Screening crystals that contain cadmium for mean nearest-neighbour distance

Problem: find one of 15 crystals that contain cadmium with a mean nearest-neighbour distance of 2.346 Å, allowing 0.030 Å. Calculations use PBEsol in GPAW, one candidate at a time. The mean atomic mass is already known for each candidate:

| candidate | mean atomic mass (u) |
|---|---|
| Cd2Hg2TeO3 (P4/mmm) | 100.2 |
| CdCuS2 (C2/m) | 60.0 |
| CdPb3Te3Se (Pmmm) | 149.5 |
| Mg2CdAu (Heusler) | 89.5 |
| Mg2Cd4Te3Se3 (P3m1) | 93.2 |
| MgCdTe2 (I-42d) | 98.0 |
| Zn2CdHg2PbS6 (P1) | 87.0 |
| CdHgS2 (Ima2) | 94.3 |
| Cd3HgS4 (Pm) | 83.3 |
| Ca2Cd6SiGe (P4mm) | 85.5 |
| ZnCdCl4 (I-4) | 53.3 |
| ZnCdGe2O6 (R3) | 41.9 |
| Cd3SeS2 (I-4m2) | 80.1 |
| Cd2TeSe (P4/mmm) | 107.8 |
| CdSnO3 (C2/m) | 55.8 |

For crystals that contain cadmium, earlier results indicate that the mean nearest-neighbour distance is mostly larger where the mean atomic mass is higher. The choice of candidates follows this trend.

The first run concerns Zn2CdHg2PbS6 and gives 2.444 Å.

This result is too high. A crystal with a lower mean atomic mass is tried next. That is Cd3HgS4, with a mean atomic mass of 83.3 u. It gives 2.522 Å.

The rule of thumb fails for Cd3HgS4: its result is further from the target. The mean atomic mass does not account for everything, so the search goes on. With the value above the target, a candidate with a lower mean atomic mass is needed, and CdCuS2 (60.0 u) gives 2.367 Å.

This is the required crystal. The search took three runs.